We search 11 crystals that contain antimony for an estimated Vickers hardness of 8.74 GPa, allowing a tolerance of 0.20 GPa. Each candidate is treated individually with GPAW at the PBEsol level.

For each candidate, the volume per atom has been determined in earlier calculations. These values are collected below.

```
candidate   structure  volume per atom (Å³)
AlBSbP           P3m1                19.260
Al4Sb2AsP       I-42m                25.192
Al2InSb3         P3m1                30.739
Al2In2Sb3P       Pmm2                29.060
B3SbAsP          P3m1                14.256
In3SbP2          Imm2                28.046
AlIn2Sb2P          Cm                29.159
In3SbP2          P3m1                28.087
Ga4SbAs3         Pmm2                24.335
Al4SbAs2P         I-4                23.702
AlGa3SbAs3         Cm                24.326
```

As earlier results for crystals that contain antimony show, candidates whose volume per atom is larger usually have an estimated Vickers hardness that is lower. The search is steered by this trend.

The first candidate is In3SbP2 (Imm2), with a calculated estimated Vickers hardness of 4.21 GPa. The value lies below the target. The next candidate, Al4SbAs2P, has a smaller volume per atom of 23.702 Å³ and gives 5.66 GPa. Drawing a straight line through the last two points, the target corresponds to a volume per atom near 14.475 Å³. Of those left, B3SbAsP is closest at 14.256 Å³, and its result is 17.51 GPa. The value lies above the target. The next candidate, AlBSbP, has a larger volume per atom of 19.260 Å³ and gives 8.82 GPa. With this result, the desired crystal has been found after four runs in total.